Tuning the density of NiGe (Pnma) by biaxial strain in the (001) plane

Calculations with MACE-MPA-0, done in MACE, are used to find the biaxial strain in the (001) plane at which the density of NiGe (Pnma) comes to 8.093 g/cm³, within a tolerance of 0.010 g/cm³. For reference, the available settings are -3, -2, -1 and 0 %, and no others.

We begin at -2 %, which gives 8.067 g/cm³. The current value is too low. From physics, stretching a crystal usually lowers its density, so the search steps to -3 %. This gives 8.121 g/cm³. The search ends without a match. The target of 8.093 g/cm³ lies between the results for -3 % and -2 %, two neighbouring settings, but neither is within the tolerance. The closest is -2 %, with 8.067 g/cm³. A straight line between the two results reaches the target at about -2.5 %.